Calculations with LDA in the unnamed code are used to identify which of 11 crystals of space group P4/mmm has a transverse speed of sound of 3.215 km/s, to within 0.080 km/s. They are done one candidate at a time.

Values of the volume per atom from earlier calculations are available for all candidates and are listed below.

\begin{tabular}{lr}
\hline
candidate & volume per atom (Å³) \\
\hline
Ba2TiRuO6 & 12.1 \\
Ge2SnPbSe4 & 24.1 \\
Sc2AlCo & 16.2 \\
MnZnS2 & 14.9 \\
Mn4FeCo3 & 10.6 \\
CoNiPt4 & 13.3 \\
Na2TaNbO6 & 12.0 \\
ZnFe2Co4Si & 10.5 \\
Mn4Co3Pt & 11.5 \\
HfTiN2 & 10.2 \\
Sc2GaCo & 15.8 \\
\hline
\end{tabular}

Earlier results for crystals of space group P4/mmm show that those with a larger volume per atom mostly have a lower transverse speed of sound. This guides the choice of the next candidate.

We begin with Sc2GaCo, which gives 2.761 km/s.

The value is below the target, which points to a smaller volume per atom. Accordingly, Ba2TiRuO6 (volume per atom 12.1 Å³) is calculated and gives 4.074 km/s.

From the last two results, a linear estimate places the target near a volume per atom of 14.5 Å³. MnZnS2, with 14.9 Å³, is the nearest candidate left and gives 3.189 km/s.

The result falls within the tolerance, and the search among the crystals stops here after three runs.